Controlling the transverse strain of CuBiTeO (P4/nmm) through the strain along [001] under uniaxial stress

Which strain along [001] under uniaxial stress brings the transverse strain of CuBiTeO (P4/nmm) to 0.4 %, within 0.1 %, was established by successive PBE calculations with VASP. Calculations are available only at -3, -1.5, +1.5 and +3 %, so the search is confined to these settings.

At −3 %, the initial run yields 0.9 %. It is known that a crystal that is stretched in one direction usually shrinks across it. As the result so far was too high, the search continued with +1.5 %, yielding −0.4 %. According to a linear estimate from the last two runs, the target lies near −1.3 %. At −1.5 %, the nearest setting available, the calculation yields 0.4 %. This is close enough to the target of 0.4 %, and the search ended after three runs.